### Setting thickness of a film with (11-20) faces to reach a chosen surface energy in InAlN2 (P3m1)

The surface energy of InAlN2 (P3m1) is to be brought to 1.547 J/m², within 0.005 J/m², by adjusting the thickness of a film with (11-20) faces. All runs use PET-MAD-S 1.6 in UPET. The admissible settings are limited to 5, 6.6, 8.3 and 9.9 Å.

A first calculation is made at 6.6 Å, with the result 1.560 J/m². Since the value is too high and the direction is not yet known, 5 Å is tried next. The result is 1.709 J/m².

Since the previous step was in the wrong direction, the search turns to 8.3 Å. The result is 1.548 J/m². This lies within the tolerance, and the search ends here.